The formation energy of crystals that contain silicon and how to select by it

We want to find, among 10 crystals that contain silicon, a crystal with a formation energy of -0.3269 eV/atom, allowing 0.0500 eV/atom either way. The formation energy is calculated one candidate after another with LDA in VASP 6.6.1. For each candidate, the mean nearest-neighbour distance has been calculated before, and we gather these values in the table below.

```
candidate   structure  mean nearest-neighbour distance (Å)
Hf3SiO8          Immm                               1.8961
SiGeSn2Se8       Cmm2                               2.5027
Ir3RuSi3Ge         R3                               2.4881
ZrCo2Si2       I4/mmm                               2.3349
SnGeSiC          P3m1                               2.1835
ZnSiN2           Ima2                               1.7648
CoNi2PtSi4         Pm                               2.2778
HfSi4GeN8          Pm                               1.7546
Mg2SiGeN4        P2_1                               1.8413
NiIrSi2        Pmn2_1                               2.3347
```

To guide the choice, we use what earlier results for crystals that contain silicon show, namely that a larger mean nearest-neighbour distance usually comes with a higher formation energy. First we calculate ZrCo2Si2 and obtain a formation energy of -0.9257 eV/atom. This is too low, so we turn to a crystal with a larger mean nearest-neighbour distance: SiGeSn2Se8, whose mean nearest-neighbour distance is 2.5027 Å. It gives -0.0643 eV/atom. If the last two results are joined by a straight line, the target falls at a mean nearest-neighbour distance of about 2.4515 Å. The remaining candidate closest to this is Ir3RuSi3Ge, with 2.4881 Å, and we find -0.4905 eV/atom. Having completed three runs, we can state the outcome of the exercise. The rule of the search, read against the results obtained, requires a mean nearest-neighbour distance between 2.4881 Å and 2.5027 Å if the crystal is to reach -0.3269 eV/atom. Since none of the remaining candidates has a mean nearest-neighbour distance in that range, the search stops here without a match, the nearest result being -0.4905 eV/atom for Ir3RuSi3Ge.